At which biaxial strain in the (0001) plane does the density of InAg3 (P-3m1) come to 9.870 g/cm³, within 0.030 g/cm³? This was determined from PBEsol calculations in VASP. Within this study, runs can be made at -2.4, -1.2, 0, +1.2 and +2.4 % and at no other setting.

Our initial setting of −2.4 % gives 10.308 g/cm³.

At this stage the result was too high. It is known that stretching a crystal usually lowers its density, so 0 % was chosen next, giving 10.020 g/cm³.

Linear estimation from the last two results places the target near +1.3 %, so we ran +1.2 %, which yields 9.870 g/cm³.

The result agrees with the target of 9.870 g/cm³ within the tolerance, so the search stopped here.

Below, each run discussed in this section is listed in the sequence in which it was made.

| strain (%) | density (g/cm³) |
|---|---|
| −2.4 | 10.308 |
| 0 | 10.020 |
| 1.2 | 9.870 |